The task is to find a crystal with a maximum zone-centre phonon frequency without LO shift of 200.45 cm⁻¹, within 30.00 cm⁻¹, among 11 crystals of four elements. The maximum zone-centre phonon frequency without LO shift of each candidate is computed separately with PET-MAD-S 1.6 in UPET 0.3.1.

The volume per atom of each candidate is known from earlier calculations and is listed below.

\begin{tabular}{lrr}
\hline
candidate & structure & volume per atom (Å³) \\
\hline
La2Pd3IrSi4 & P4mm & 18.2 \\
Cd2HgTeS2 & P3m1 & 28.7 \\
ScGaGeS4 & I-4m2 & 19.5 \\
K2NaBiF6 & P4/mmm & 18.4 \\
SiGe2SnO8 & P2/m & 9.6 \\
Sr2Ta2GaIr4 & C2/m & 22.0 \\
Ga2InBi2As & I-4m2 & 30.8 \\
Si4GeSnN8 & R3m & 9.3 \\
Y2In3BN6 & Cm & 14.6 \\
AlGa3Bi2As2 & P3m1 & 27.3 \\
ZnCdHgS3 & P3m1 & 23.6 \\
\hline
\end{tabular}

Earlier results for crystals of four elements show that those with a larger volume per atom mostly have a lower maximum zone-centre phonon frequency without LO shift. This guides the choice of the next candidate.

A first calculation, for K2NaBiF6, yields a maximum zone-centre phonon frequency without LO shift of 448.23 cm⁻¹.

The result exceeds the target. We therefore choose ZnCdHgS3, whose volume per atom is larger (23.6 Å³), and obtain 322.74 cm⁻¹.

From the last two results, a linear estimate gives a volume per atom of roughly 28.7 Å³. Among the candidates left, Cd2HgTeS2 is nearest with 28.7 Å³. The result is 279.27 cm⁻¹.

This result is too high. A crystal with a larger volume per atom is tried next. That is Ga2InBi2As, with a volume per atom of 30.8 Å³. It gives 221.26 cm⁻¹.

The search therefore ends with this crystal.